Crystals that contain tin: identification of a crystal with a specified minimum direct gap

Task: among 17 crystals that contain tin, find one with a minimum direct gap of 5.259 eV ± 0.100 eV. Candidates are calculated one by one with HSE06@PBE in GPAW. The calculations used structures previously relaxed with PBE. For every candidate the mean atomic mass is known beforehand. It is given below.

| candidate | structure | mean atomic mass (u) |
|---|---|---|
| SiSn6O8 | P6_3mc | 58 |
| BaSrCaMgSn2O8 | P3m1 | 47 |
| Ba2SnS4 | Ama2 | 75 |
| SiGe2SnO8 | Immm | 35 |
| SnSeS | Imma | 77 |
| Si3Sn | P-4m2 | 51 |
| ZrSnPb2O6 | Pmm2 | 72 |
| SnO2 | P4_2/mnm | 50 |
| SiGe2SnO8 | P-1 | 35 |
| HfSnC2 | P3m1 | 80 |
| NaLaSn2O6 | C2/m | 50 |
| GeSnO3 | cubic perovskite | 48 |
| Rb2SnBr6 | Fm-3m | 85 |
| Rb4SnO4 | P-1 | 58 |
| Si2SnO6 | C2 | 30 |
| Ca2SnTeO6 | C2/m | 42 |
| SnSiO4 | P-6m2 | 35 |

Earlier results for crystals that contain tin show that those with a higher mean atomic mass mostly have a smaller minimum direct gap. This trend, which holds for crystals that contain tin, was used to guide the choice. NaLaSn2O6 is calculated first: 3.965 eV. Below target, hence a candidate with a lower mean atomic mass: Si2SnO6 (mean atomic mass 30 u) gives 5.279 eV. This matches the target within the tolerance, and the search ends with this crystal.